We look for the biaxial strain in the (0001) plane at which MgGeN2 (P3m1) has a minimum direct gap of 0.225 eV (to within 0.007 eV), using PBE in FLEUR. Before the calculations, the structures were relaxed using PBEsol. Runs can be performed at -0.5, 0, +0.5 and +1 %, but not at any intermediate setting.

We start at 0 %, which gives 0.271 eV.

The value is above the target. A second run at +1 % is needed to find the direction, and gives 0.171 eV.

Fitting a straight line to the last two runs gives about +0.46 %. Running at +0.5 %, the nearest setting, yields 0.221 eV.

The result falls within the tolerance, and no further runs are needed.